Which biaxial strain in the (0001) plane gives WMo3C4 (P6_3/mmc) the strain normal to the plane we want?

For WMo3C4 (P6_3/mmc), which biaxial strain in the (0001) plane gives a strain normal to the plane of -1.281 %, within 0.100 %? I find out by running PBEsol calculations in VASP. Keep in mind that the calculations cover just -2.4, -1.2, +1.2 and +2.4 %. Values in between were not computed.

I start at -1.2 % and get 0.675 %. With the value too high, I look at what we know: a crystal that is stretched in a plane usually gets thinner across it. This points me to +1.2 %, and that run gives -0.651 %.

The linear estimate from the last two runs is about +2.3 %. I use +2.4 %, the nearest available setting, which gives -1.274 %. Close enough: the search finishes here, after three runs in total.